### Searching films that contain zinc for a target surface energy

Which of 13 films that contain zinc has a surface energy of 0.34 J/m², within 0.07 J/m²? Surface energy is calculated one candidate at a time with MACE-MPA-0+D3(BJ) in MACE.

From earlier calculations, the candidates have the following mean nearest-neighbour distances.

```
candidate,crystal structure,film,mean nearest-neighbour distance (Å)
Mg2Zn3O5(100),C2/m,6.8 Å,2.0321
Mg3ZnO4(11-20),R-3m,6.0 Å,2.0187
MgZnSeS(11-20),P3m1,4.0 Å,2.3383
MgZn2O3(010),Imm2,14.5 Å,1.9535
MgZn3O4(010),Cm,4.9 Å,1.9230
MgZnO2(11-20),R-3m,4.6 Å,2.0835
ZnO(10-10),wurtzite,5.6 Å,1.9044
MgZnPI(11-20),P3m1,4.3 Å,2.3755
ZnAl4As4Se(11-20),R3m,4.0 Å,2.4132
Mg2ZnCd2S5(100),Imm2,8.0 Å,2.3998
ZnHgSeS(11-20),P3m1,6.2 Å,2.3920
ZnHg2SeS2(11-20),P3m1,6.2 Å,2.4510
ZnCdO2(010),Cm,8.6 Å,2.0043
```

The choice is guided by earlier results for films that contain zinc: where the mean nearest-neighbour distance is larger, the surface energy is mostly lower.

Mg2Zn3O5(100) first: 1.35 J/m². This is too high, so a crystal with a larger mean nearest-neighbour distance is taken next: ZnHgSeS(11-20), whose mean nearest-neighbour distance is 2.3920 Å. It gives 0.42 J/m². By a straight line through the last two points, the target lies near 2.4230 Å in mean nearest-neighbour distance. ZnAl4As4Se(11-20) (2.4132 Å) is nearest and gives 0.77 J/m². Contrary to the guide, ZnAl4As4Se(11-20) is further off. Mean nearest-neighbour distance alone does not set the result. Continuing. To bring the result down, ZnHg2SeS2(11-20) was tried, having a larger mean nearest-neighbour distance of 2.4510 Å. It gives 0.36 J/m². This crystal lies within tolerance of the target, and the search is complete.